Which of 8 crystals of space group P-4m2 has a band gap of 2.40 eV, within 0.09 eV? To answer this, optB88-vdW calculations are run in SIESTA on one candidate after another. The crystal structures were not relaxed with the method used for the properties but, in a preceding step, with PBEsol.

The mean atomic mass of every candidate is already known and is listed in the following table.

```
candidate,mean atomic mass (u)
ZrNbSn2O8,45.80
ZrNbGe2O8,38.12
Al3GaIn2P6,47.18
Zr2HfGeO8,46.80
ZrHf2TiO8,52.01
ZrNbSi2O8,30.69
Zr2HfVO8,44.99
Zr2HfTiO8,44.73
```

Earlier results suggest a useful rule for crystals of space group P-4m2: where the mean atomic mass is higher, the band gap is mostly larger as well. The search followed this rule in choosing candidates.

The search begins with Zr2HfGeO8, for which the calculation gives 1.01 eV. This is too low, so a crystal with a higher mean atomic mass is tried next: ZrHf2TiO8, whose mean atomic mass is 52.01 u. It gives 2.38 eV. This crystal is therefore the one that was sought, found after two runs.